Finding the pressure that gives Si2SnO6 (C2) the wanted lattice parameter b

The target is a lattice parameter b of 4.66 Å for Si2SnO6 (C2), within 0.02 Å, and the setting to be found is the pressure. All runs use r2SCAN in VASP. Runs are possible at 0, 1.5, 3 and 6 GPa and at no other setting.

We start at 0 GPa, which gives 4.84 Å. The value so far is too high. Since pressure usually shortens the lattice parameters, the next run moves to 1.5 GPa, which gives 4.76 Å. Drawing a straight line through the last two results gives about 3.4 GPa for the target. The closest setting that can be run is 3 GPa. It gives 4.69 Å. That step was in the right direction but too short. We go further, to 6 GPa, which gives 4.61 Å. The search ends without a setting inside the tolerance. Settings 3 GPa and 6 GPa are neighbours, and their results bracket 4.66 Å without either falling within range. Of the two, 3 GPa comes closest with 4.69 Å. Interpolating linearly between them puts the target at about 4.1 GPa.